Using GPAW 26.7.0 with PBEsol, we search for the pressure at which the band gap of Al2AsP (R3m) equals 1.22 eV, allowing 0.01 eV. Runs can be performed at 0, 1.5, 3 and 6 GPa, but not at any intermediate setting.

A first run at 0 GPa gives 1.25 eV.

Starting from an extreme setting, the first result came out too high. This leaves the settings on one side only, and the next run, with 1.5 GPa, yields 1.22 eV.

That result meets the target of 1.22 eV within the tolerance, and we stop after two runs.